Worked exercise: setting the mean nearest-neighbour distance of Zn2CdHgSe4 (Pmm2) through the share of Zn replaced by Mg

The exercise asked at which share of Zn replaced by Mg the mean nearest-neighbour distance of Zn2CdHgSe4 (Pmm2) reached 2.584 Å, within 0.008 Å. Calculations with PET-MAD-S 1.6 in UPET 0.3.1 were used to answer it. Calculations were limited to the settings 0, 25, 50, 75 and 100 %.

We began at 0 % and obtained 2.517 Å. With the first run at the end of the available range and its result too low, every remaining candidate lay on one side. We took 25 % next and obtained 2.520 Å. That step moved in the right direction but fell short, so we went on to 50 % and obtained 2.528 Å.

Since the last step had not gone far enough, we continued to 100 %, which gave 2.600 Å. Since the results at 50 % and 100 % bracketed the target, we tried 75 %, which lies between them, and obtained 2.560 Å. The settings 75 % and 100 % were neighbours, and the target of 2.584 Å lay between their results. Neither result fell within the tolerance, so the search ended without a match. The closer of the two was 100 %, with 2.600 Å. A straight line between the two results reached the target at about 90 %.